# Minimum direct gap of SiGe3 (P6_3mc) as a function of thickness of a hydrogen-capped film with (10-10) faces

We want the thickness of a hydrogen-capped film with (10-10) faces that brings the minimum direct gap of SiGe3 (P6_3mc) to 1.137 eV. A deviation of up to 0.060 eV is accepted. The runs use PBE, in VASP 6.6.1. Before these calculations, each crystal structure had been relaxed with PBEsol. We can only run the calculations at 3.4, 6.9, 10.3 and 13.7 Å.

The first run is at 13.7 Å. It gives 0.630 eV. Starting at an extreme setting gave a value that was too low. Only one direction is now open. The next run uses 6.9 Å and returns 1.113 eV. That lies within the tolerance. The search is complete after two runs.